Which of 13 crystals of space group C2/m reaches an effective hole mass of 0.672 mₑ, within 0.050 mₑ? Each candidate is calculated in turn with PBE+D3(BJ) in the unnamed code.

Earlier calculations give the band gap of each candidate, as listed in the table below.

| candidate | band gap (eV) |
|---|---|
| ZrHf2S6 | 0.76 |
| Ti3Br4Cl2F6 | 0.72 |
| Hf3Se2S4 | 0.59 |
| MgCdH4O4 | 2.47 |
| ZrHf2Se2S4 | 0.53 |
| MgCdCl4 | 3.92 |
| Ga4GeS8 | 0.53 |
| Ga3SeS2 | 1.21 |
| CdHgCl4 | 2.33 |
| HfPt3S8 | 0.77 |
| GaInSe2 | 0.68 |
| GeSnF8 | 3.43 |
| ZrPtS4 | 0.75 |

For crystals of space group C2/m, earlier results show that a larger band gap mostly goes with a larger effective hole mass, and this guides the choice. First, HfPt3S8 is calculated, giving 0.961 mₑ. Too high. Moving to a smaller band gap, the next candidate is ZrHf2Se2S4 (0.53 eV), which gives 0.510 mₑ. The last two results, joined by a straight line, point to a band gap of about 0.62 eV. Of the remaining crystals, Hf3Se2S4, with 0.59 eV, is closest and gives 0.273 mₑ. Contrary to the rule of thumb, Hf3Se2S4 lies further from the target, which shows that the band gap does not decide alone. The search continues. Since the result is too low, ZrHf2S6 is taken next, with its larger band gap of 0.76 eV. It gives 0.647 mₑ. This crystal is therefore the one sought, found after four runs.